Which of 10 crystals that contain indium has a band gap of 1.334 eV, within 0.090 eV? We answer this by calculating one candidate at a time with SCAN in VASP. The calculations used structures that had first been relaxed with PBEsol. For every candidate, the mean atomic mass is known beforehand. It is given in the following table.

| candidate | structure | mean atomic mass (u) |
|---|---|---|
| Al3In2As3P2 | R3m | 59.73 |
| In7As2P3N2 | Imm2 | 76.75 |
| ZnIn2Se4 | Aem2 | 87.27 |
| AlInCdO4 | R3m | 45.46 |
| Lu6ZnInC2 | P4/mmm | 125.40 |
| Al3InN4 | Pm | 31.47 |
| Al5In2Sb7 | I-4m2 | 86.92 |
| Ga5InN6 | P3m1 | 45.62 |
| Sc6InN7 | R-3m | 34.47 |
| Sc2Al2GaInN6 | C2 | 34.37 |

Among crystals that contain indium, a higher mean atomic mass mostly goes with a smaller band gap, as earlier results show. We use this to choose which candidate to calculate.

We start with Lu6ZnInC2 and obtain a band gap of 0.000 eV.

Since we are below the target, we move to a lower mean atomic mass. In7As2P3N2, at 76.75 u, gives 0.000 eV.

That is too low, so a crystal with a lower mean atomic mass is next: Al3InN4, with a mean atomic mass of 31.47 u. It gives 2.559 eV.

A straight line through the last two results puts the target at a mean atomic mass of about 53.15 u. Of the remaining candidates, Al3In2As3P2 (59.73 u) comes nearest. It gives 1.273 eV.

The search is complete: this is the crystal we were after, found after four runs.